Calculations with PBE+D3(BJ) in the unnamed code are used to find the pressure at which SeS2 (C2) has a density of 3.556 g/cm³, within 0.030 g/cm³. The available settings are limited to 0, 1, 2 and 4 GPa.

The search is started at 2 GPa, where 3.721 g/cm³ is obtained. Because pressure raises the density, and the value so far is too high, the search was moved to 1 GPa. A value of 3.558 g/cm³ was found. This lies within the tolerance of the target, and the search is stopped here.